Among 11 films that contain rhenium, we search for one with a surface energy of 3.711 J/m² within 0.100 J/m², calculating each candidate separately with PBEsol in Quantum ESPRESSO.

The table below lists the mean nearest-neighbour distance of every candidate, taken from earlier calculations.

```
candidate        crystal structure    film  mean nearest-neighbour distance (Å)
AgReO4(001)                 I4_1/a   8.5 Å                                1.859
MgReN2(11-20)             P6_3/mmc   7.2 Å                                2.038
ReTe2(110)                    Pa-3   6.9 Å                                2.593
ReMo2(100)                    Fmmm   4.7 Å                                2.544
ReW2(001)                     Fmmm   6.6 Å                                2.639
AlRe2B2(110)                  Cmmm   5.9 Å                                2.046
RuRe(10-10)                   R-3m   5.5 Å                                2.587
MnAl2ReSn2(001)              P-4m2   6.1 Å                                2.665
Ba2LiReO6(110)               Fm-3m   8.6 Å                                2.054
CsReO4(001)               I4_1/amd   7.3 Å                                1.949
CsReN2F2(001)                 C2/c  12.2 Å                                1.989
```

The choice was guided by earlier results for films that contain rhenium, among which those with a larger mean nearest-neighbour distance mostly also have a higher surface energy. We start with MgReN2(11-20), which gives a surface energy of 1.337 J/m². Too low, so a crystal with a larger mean nearest-neighbour distance is tried: ReMo2(100), at 2.544 Å, which gives 3.755 J/m². The result matches the target of 3.711 J/m² within the tolerance, so this crystal is the one sought.